The question is at which biaxial strain in the (10-10) plane the mean nearest-neighbour distance of Co5CuAg6 (P3m1) reaches 2.572 Å, within 0.005 Å. Calculations with EAM in LAMMPS 22 Jul 2025 answer it. Runs are possible only at the following settings: -3.6, -2.4, -1.2 and 0 %.

A first run at 0 % gives 2.635 Å. The current value is too high. It is known that stretching a crystal usually moves its atoms apart. The next setting is chosen on that basis. The run uses -1.2 %. It gives 2.611 Å. By a straight line through the last two points, the target lies near -3.2 %. -3.6 % is the nearest setting available. It yields 2.563 Å. The target lies between the results at -3.6 % and -1.2 %. The next run is at -2.4 %, between the two. It gives 2.587 Å. The search ends without a match. The target, 2.572 Å, falls between the results for -3.6 % and -2.4 %. These two settings are adjacent. Neither lies within the tolerance. The best result is 2.563 Å, obtained with -3.6 %. Interpolating linearly gives about -3.2 %.